Which of 9 crystals that contain silicon has a maximum zone-centre phonon frequency without LO shift of 545.81 cm⁻¹, within 10.00 cm⁻¹? The maximum zone-centre phonon frequency without LO shift is calculated with PET-MAD-S 1.6 in UPET, one candidate at a time. The table below lists the volume per atom of each candidate from earlier calculations.

```
candidate,structure,volume per atom (Å³)
Ti3TaSi3Ge,Pmm2,15.1
Na2CdSiS4,I-42m,24.2
Hf2Si3Ge5,I-4m2,24.2
AlMo4SiN2,P-6m2,12.4
BaPtSi3,I4mm,19.7
V2SiAs2S2,P-6m2,17.8
GeSiC2,P3m1,11.1
HfTa3Si4,Pm,15.4
WMoSiC,Pmm2,12.9
```

For crystals that contain silicon, earlier results indicate that the maximum zone-centre phonon frequency without LO shift is mostly lower where the volume per atom is larger. The choice of candidates follows this.

The search begins with Na2CdSiS4. Its maximum zone-centre phonon frequency without LO shift is 519.08 cm⁻¹. The result falls short of the target. The next candidate therefore has a smaller volume per atom: BaPtSi3 (19.7 Å³), which gives 339.88 cm⁻¹. BaPtSi3 does not follow the expected trend: its result moved away from the target. Other factors besides the volume per atom matter, and further candidates are calculated. Being below the target, this calls for a smaller volume per atom. WMoSiC, at 12.9 Å³, gives 544.29 cm⁻¹. WMoSiC meets the target with 544.29 cm⁻¹, after three runs.